# Finding a match for a given bulk modulus in crystals of space group Pm

There are 11 crystals of space group Pm. We need one with a bulk modulus of 71.71 GPa within 1.00 GPa. Each candidate is run separately with GFN1-xTB in tblite 0.8.0.

The table lists the mean nearest-neighbour distance for each candidate, from earlier calculations.

```
candidate,mean nearest-neighbour distance (Å)
Ga8As3P5,2.449
Si5Sn2Pb,2.467
Al3GaAs2P2,2.389
AlGa7SbAs5P2,2.464
Al8As3P5,2.386
Ga8Sb2As3P3,2.478
In8As3P5,2.589
Si4GePbN8,1.806
W2Mo2SeS7,2.431
TiMoS4,2.412
Al4GaInB2P8,2.247
```

The choice follows a trend seen in earlier results. For crystals of space group Pm, those with a larger mean nearest-neighbour distance mostly have a lower bulk modulus.

Run 1 is TiMoS4. The bulk modulus comes out at 49.94 GPa. Too low. Next is a crystal with a smaller mean nearest-neighbour distance: Al4GaInB2P8, at 2.247 Å. It gives 82.36 GPa. Linear estimate from the last two results: mean nearest-neighbour distance near 2.301 Å. Closest remaining candidate: Al8As3P5, at 2.386 Å. Result: 68.95 GPa. Summary after three runs: the wanted crystal should have a mean nearest-neighbour distance from 2.247 Å to 2.386 Å. This estimate comes from the results and the search rule. No remaining candidate fits the interval. The best result was 68.95 GPa, for Al8As3P5.